# Finding the right effective hole mass among crystals that contain gallium

Calculations with PBE in the unnamed code, made one candidate at a time, are used to find which of 8 crystals that contain gallium reaches an effective hole mass of 0.247 mₑ, within 0.050 mₑ.

The table that follows sets out the minimum direct gap for each candidate, taken from earlier calculations.

| candidate | structure | minimum direct gap (eV) |
|---|---|---|
| AlGa5N6 | Cm | 2.04 |
| Sc4GaN5 | C2/m | 1.30 |
| Al2GaIn2P5 | R3m | 0.99 |
| LuAl2GaO6 | R3 | 4.10 |
| AlGaO3 | R32 | 3.90 |
| Y2ScGaN4 | R-3m | 1.45 |
| GaInO3 | R-3c | 1.26 |
| YSc4GaN6 | C2 | 1.34 |

Earlier results for crystals that contain gallium show that those with a larger minimum direct gap mostly have a larger effective hole mass as well, which helps to guide the choice.

For YSc4GaN6, the first crystal calculated, the effective hole mass is 0.397 mₑ. To bring the value down, the next choice has a smaller minimum direct gap: GaInO3, at 1.26 eV, giving 1.352 mₑ. The result for GaInO3 is further from the target than before, against the rule of thumb, which means the minimum direct gap does not tell the whole story. The search goes on regardless. Since the value is above the target, a crystal with a smaller minimum direct gap comes next. Al2GaIn2P5, whose minimum direct gap is 0.99 eV, yields 0.239 mₑ. That settles it: this is the crystal that meets the target of 0.247 mₑ.